Screening crystals that contain silicon for a given density

To find which of 16 crystals that contain silicon has a density of 10.064 g/cm³ within 0.300 g/cm³, I calculated the candidates one by one with r2SCAN in VASP. For all candidates, the mean atomic mass is known beforehand. The values are listed below.

| candidate | mean atomic mass (u) |
|---|---|
| Ta3NbSi4 (Pmmm) | 94 |
| Co3SiSn3 (Cm) | 80 |
| NiPd3Pt2Si3 (Amm2) | 95 |
| Zr2CoNi3Si4 (C222) | 53 |
| ScNi2Si2 (I4/mmm) | 44 |
| ZrNi2PtSi4 (Pm) | 65 |
| SrSi2 (P4_132) | 48 |
| HfSi2SnO8 (Cm) | 40 |
| TaSi4Ge4C (R3m) | 60 |
| MgCu2SiSe4 (Pmn2_1) | 62 |
| Si7C (R-3m) | 26 |
| TiNiSi2 (P4/mmm) | 41 |
| Ni2Si (antifluorite) | 48 |
| WSiC2 (R3m) | 59 |
| Ta6WSi7 (C2/m) | 105 |
| Co2NiPtSi4 (Pm) | 60 |

In earlier results for crystals that contain silicon, the ones whose mean atomic mass is higher mostly have a density that is higher. This trend, which I apply only within crystals that contain silicon, guided the choice.

1. The first candidate is NiPd3Pt2Si3, whose density comes out as 11.360 g/cm³.
2. Because this is too high, I picked Co3SiSn3 next, with a lower mean atomic mass (80 u). The calculation yields 8.011 g/cm³.
3. A straight line through the last two results puts the target at a mean atomic mass of about 89 u. Of the remaining candidates, Ta3NbSi4 comes nearest (94 u), and it gives 9.870 g/cm³.

With this result, the crystal meets the target value 10.064 g/cm³, and no further candidates were needed.